Runs with G0W0@PBEsol in VASP are to find the biaxial strain in the (001) plane at which the minimum direct gap of SiGeN2O (Cm) is 6.7 eV, within 0.1 eV. Before these runs, each structure was relaxed with PBEsol. Settings other than -3.6, -2.4, -1.2 and 0 % cannot be run.

The first setting, 0 %, gives 6.0 eV. Too low at the first run, which used the outermost setting. The next run therefore uses -2.4 % and gives 6.5 eV.

The last two points, joined by a straight line, give about -3.4 %. Closest available is -3.6 %, giving 6.7 eV. That meets the target of 6.7 eV within tolerance after three runs. Search complete.